**Identification of a crystal with the required density of states near the Fermi level among crystals of space group Pm that contain sulfur**

The search covers 10 crystals of space group Pm that contain sulfur, with a target density of states near the Fermi level of 0.31 states/eV per atom and a tolerance of 0.01 states/eV per atom. Calculations are made with LDA in GPAW, one candidate at a time. The calculations were based on structures previously relaxed with rev-vdW-DF2.

The candidates are listed with their known mean atomic mass.

| candidate | mean atomic mass (u) |
|---|---|
| MnGeSeS | 60 |
| VSnSe2S2 | 65 |
| ZrPtTe2S2 | 101 |
| CuGeSeS | 62 |
| Cd2Sn2Se3S | 91 |
| YVS6 | 42 |
| TaMoS4 | 68 |
| CdSnSeS | 86 |
| Pt2Se3S | 110 |
| Cd4Te2SeS | 102 |

Earlier results for crystals of space group Pm that contain sulfur show that those with a higher mean atomic mass mostly have a lower density of states near the Fermi level. This is used to guide the choice of candidates.

First, ZrPtTe2S2 is calculated. Its density of states near the Fermi level is 0.21 states/eV per atom. Too low. A lower mean atomic mass is chosen next, that of CdSnSeS (86 u), which yields 0.10 states/eV per atom. CdSnSeS does not follow the rule of thumb, as its result moved away from the target. The mean atomic mass thus does not account for everything, and the search is continued. Since the value is too low, YVS6 is calculated next for its lower mean atomic mass of 42 u. The result is 0.31 states/eV per atom. With three runs made in total, this crystal is identified as the one sought.